The question is which of 11 crystals that contain mercury has a density of 7.3 g/cm³, within 0.1 g/cm³. I answer it by calculating the candidates one after another with PET-OMAD-S in UPET.

The candidates are listed below with their known values of mean atomic mass.

```
candidate	structure	mean atomic mass (u)
Mg5HgSe2S4	Cm	50.7
Zn2Hg2Sb2BrCl	P3m1	111.4
SrHgO2	R-3m	80.1
MgZnHgTe3	P3m1	112.2
MgHgSe2	R3m	95.7
HgCdTe2	R3m	142.1
Zn2Hg4Te3Se2S	Pm	125.5
NaHg2	P6/mmm	141.4
Ca3Cd2Hg	P-3m1	90.9
Ca2HgH6	I4/mmm	31.9
ZnCd3Hg4Te8	Cm	139.1
```

Among crystals that contain mercury, earlier results show that a higher mean atomic mass mostly goes with a higher density. I let this guide which candidate to try.

The first candidate is NaHg2, with a density of 10.1 g/cm³. The value is above the target. I therefore chose SrHgO2, with its lower mean atomic mass of 80.1 u, and got 6.7 g/cm³. A straight line through the last two results puts the target at a mean atomic mass of about 90.9 u. Of the remaining candidates, Ca3Cd2Hg comes nearest (90.9 u), and it gives 5.7 g/cm³. The result for Ca3Cd2Hg moved away from the target, against the rule of thumb, so the mean atomic mass is not all that counts. I continue the search. Since the result is too low, I moved to Zn2Hg4Te3Se2S, whose mean atomic mass is higher at 125.5 u. The result is 7.3 g/cm³. This crystal is the one that matches the target of 7.3 g/cm³, so the search is complete.